### Tuning the lattice parameter a of KNb2BiO6 (P4/mmm) by pressure

The question here is which pressure gives KNb2BiO6 (P4/mmm) a lattice parameter a of 4.011 Å, within 0.003 Å. We calculate the lattice parameter a with PET-MAD-S 1.6, using UPET. The calculations are possible at 0, 2.5, 5 and 10 GPa and at no other setting.

The search starts at 10 GPa, where the result is 3.964 Å. The current value is too low, and pressure usually shortens the lattice parameters. The next setting is therefore 5 GPa. It returns 3.994 Å. The last two runs suggest, by a straight line, that the target lies at about 2.2 GPa. We therefore run at 2.5 GPa, the closest available choice, and get 4.010 Å. The search stops here, with three runs in total, because this value matches 4.011 Å closely enough.